I looked for the share of Ir replaced by Co that brings the lattice parameter c of Ga3Ir (P4_2/mnm) to 6.564 Å, within 0.010 Å, using PBEsol in VASP. Only 0, 25, 50, 75 and 100 % are available as settings for the runs, so intermediate values can't be checked directly.

First run: 0 %, giving 6.590 Å.

That first value was too high, and because it came from the setting at the edge of the range, there's just one direction left to try. 25 % came next and gave 6.558 Å.

That's within the tolerance, so the search is done.

Between the calculated settings, interpolation puts exactly 6.564 Å at around 20.3 %.